The strain normal to the plane of SrAl2Si2 (P-3m1) is to be brought to 0.9 % (tolerance 0.2 %) by varying the biaxial strain in the (0001) plane. Each run uses PBE in VASP. Runs can be set up at -3, -1.5, +1.5 and +3 %. Intermediate settings are not possible.

Initial setting +3 %. Result: -1.7 %. The value is too low. A crystal that is stretched in a plane usually gets thinner across it, so the search moves to +1.5 %, which gives -0.9 %.

The last two runs, joined by a straight line, put the target near -1.9 %. At -1.5 %, the nearest setting, the result is 0.8 %. That meets the target 0.9 % within tolerance. Search stopped after three runs.